The task is to find the biaxial strain in the (010) plane at which Si3SnO8 (C2/m) has a mean nearest-neighbour distance of 1.811 Å, within 0.002 Å. For this, calculations are made with PET-OMat-S in UPET. For this question, the settings at which runs can be carried out are -3, -2, -1 and 0 %, and no others.

First, the calculation is run at −3 %, giving 1.789 Å. The result obtained so far is too low. This can be corrected by using the fact that stretching a crystal usually moves its atoms apart. On that basis −2 % is chosen, giving 1.805 Å. The value has moved towards the target, but not far enough. So the setting is moved further in the same direction, to 0 %, where 1.816 Å is obtained. The next setting is found with a straight line through the last two runs, which meets the target at about −0.9 %. At −1 %, the nearest setting available, a value of 1.815 Å is obtained. Settings −2 % and −1 % are neighbours, and their results enclose the target, 1.811 Å. Neither of them is close enough, so the search ends without a match. The best result, 1.815 Å, is given by −1 %. By linear interpolation, the target would be reached at about −1.4 %.

In the following table, the runs are shown in the sequence in which they were made.

| strain (%) | mean nearest-neighbour distance (Å) |
|---|---|
| −3 | 1.789 |
| −2 | 1.805 |
| 0 | 1.816 |
| −1 | 1.815 |